Here we go through 10 crystals of space group R-3c, calculating the band gap of one at a time with SCAN in VASP 6.6.1, until one reaches 5.69 eV within 0.20 eV. We took the structures as relaxed with r2SCAN and did not relax them again.

For guidance, the table below gives the known mean atomic mass of each candidate.

| candidate | mean atomic mass (u) |
|---|---|
| CaCO3 | 20 |
| CrBO3 | 22 |
| ScInO3 | 42 |
| NiCO3 | 24 |
| NiBiO3 | 63 |
| CdCO3 | 34 |
| CdGeO3 | 47 |
| LaGaO3 | 51 |
| Al | 27 |
| LuAsO3 | 60 |

The choice is guided by a trend seen in earlier results for crystals of space group R-3c: a higher mean atomic mass mostly means a smaller band gap.

First we calculate NiCO3 and obtain 2.66 eV. We need a higher value, so we choose CaCO3 with its lower mean atomic mass of 20 u. It gives 5.71 eV. So this is the crystal that matches the target of 5.69 eV, and the search ends.